# Reaching a wanted lattice parameter a in PbSe (rock salt): a scan of the share of Pb replaced by Mg

At which share of Pb replaced by Mg does the lattice parameter a of PbSe (rock salt) come to 5.46 Å, within 0.04 Å? This is answered with calculations using SCAN in VASP 6.6.1. At settings other than 0, 25, 50, 75 and 100 %, no runs could be done.

At 50 %, the first calculation gives 5.88 Å. This is too high, and one run does not show which way to go, so a second run is made at 25 %. It gives 6.03 Å. This moved away from the target, so we go to the other side, to 75 %, which gives 5.70 Å. This moved toward the target without reaching it, so we go further to 100 %, which gives 5.45 Å. The difference from the target is within the tolerance, and the search was complete after four runs.

The runs described so far are summarised below in the order in which they were made.

```json
[
  {"share replaced (%)": 50, "a (Å)": 5.88},
  {"share replaced (%)": 25, "a (Å)": 6.03},
  {"share replaced (%)": 75, "a (Å)": 5.70},
  {"share replaced (%)": 100, "a (Å)": 5.45}
]
```